## AlB7N8 (Imm2): finding the pressure that gives a chosen band gap

At what pressure does the band gap of AlB7N8 (Imm2) reach 2.21 eV, within 0.02 eV? Calculations with vdW-DF-cx in Quantum ESPRESSO answer this question. The crystal structures had been relaxed beforehand with a different method, PBE+D3(BJ). The available runs are limited to 0, 1.5, 3 and 6 GPa.

The search starts at 0 GPa, where the value is 2.57 eV. With the first run at the edge of the range and its value too high, one side of the range is closed. The next run is at 1.5 GPa. Its value is 2.45 eV. The direction was right, but the step was too short. At 3 GPa, further along, the value is 2.36 eV. A linear estimate from the last two runs puts the target near 5.5 GPa. We run at 6 GPa, the closest available setting, and obtain 2.20 eV. The result falls within the tolerance around the target. The search is complete after four runs.

The table below lists all runs described above in the order in which they were made.

| pressure (GPa) | band gap (eV) |
|---|---|
| 0 | 2.57 |
| 1.5 | 2.45 |
| 3 | 2.36 |
| 6 | 2.20 |